This entry searches 10 crystals that contain oxygen for a band gap of 2.7 eV within 0.1 eV. Each candidate is calculated in turn with PBEsol in VASP.

For each candidate, the mean nearest-neighbour distance is known from earlier calculations:

```
candidate          mean nearest-neighbour distance (Å)
CrIrBi2O6 (P4mm)                                  2.05
ZrHfTi2O8 (P422)                                  1.92
La2ZrZnO6 (Fm-3m)                                 2.17
TiVO4 (I-4m2)                                     1.91
TiSi3O8 (P-4m2)                                   1.63
AlGaO3 (Imma)                                     1.85
Hf3WO8 (Amm2)                                     2.07
WTeO6 (R-3)                                       1.91
K2NbCuO4 (P-6m2)                                  2.08
Lu2ScTaO7 (Ama2)                                  2.04
```

The candidates are crystals that contain oxygen. Earlier results for crystals that contain oxygen indicate that a larger mean nearest-neighbour distance mostly comes with a smaller band gap, and this guides which candidate is tried.

Starting with CrIrBi2O6, the calculated band gap is 0.0 eV.

The result falls short of the target. Next is AlGaO3, whose mean nearest-neighbour distance is smaller at 1.85 Å, and it gives 2.0 eV.

This is too low, so a crystal with a smaller mean nearest-neighbour distance is next: TiSi3O8, with 1.63 Å. It gives 4.2 eV.

No untried candidate has a mean nearest-neighbour distance between 1.63 Å and 1.85 Å, the interval indicated by the search rule and the results obtained. The search stopped after three runs. Closest value: 2.0 eV, for AlGaO3.